The question is which of 16 films that contain potassium has a work function of 2.2 eV, to within 0.1 eV. To answer it, we calculate the work function candidate by candidate, using PBEsol in GPAW. Earlier calculations give us the mean nearest-neighbour distance of every candidate, listed here:

```
candidate,crystal structure,film,mean nearest-neighbour distance (Å)
K5In2Hg8(110),–,"11 Å, In at the surface",3.1042
KZnBi(100),P4/nmm,4.7 Å,2.9392
KMg3Hg2Bi3(100),–,"7 Å, Hg at the surface",3.0548
KLiNb2Se4(11-20),P-3m1,3.5 Å,2.6164
KFe2As2(101),I4/mmm,3.6 Å,2.5127
K3AuGe4(100),Pmmn,9.9 Å,2.7889
K2Sn2BiAs(10-10),–,"7 Å, Bi at the surface",2.9346
KAgMo2C2(11-20),P-6m2,7.8 Å,2.2232
KCo2SbAs(100),I4mm,7.6 Å,2.5088
KPtS6I(11-20),P312,9.2 Å,2.3603
KBaSr2(010),–,"13 Å, K at the surface",4.0799
KNa2Bi(10-10),–,"9 Å, K at the surface",3.0673
KGa2In2(100),I4/mmm,4.6 Å,2.8132
Cs5K2Y7(10-10),–,"8 Å, K at the surface",3.4918
CsK(101),P4/mmm,11.7 Å,4.7728
KVSe2(001),C2/c,10.4 Å,2.5432
```

To choose well, we use what earlier results show for films that contain potassium, namely that a larger mean nearest-neighbour distance mostly comes with a smaller work function. We begin with K3AuGe4(100), and the result is 2.9 eV. Since the result is too high, the next candidate should have a larger mean nearest-neighbour distance. We take Cs5K2Y7(10-10) (3.4918 Å) and get 2.4 eV. Too high. So we look for a larger mean nearest-neighbour distance and choose KBaSr2(010), at 4.0799 Å. Its result is 2.4 eV. That is too high, so next we try a crystal with a larger mean nearest-neighbour distance: CsK(101), whose mean nearest-neighbour distance is 4.7728 Å. It gives 2.2 eV. This crystal matches the target of 2.2 eV, so we are done after four runs.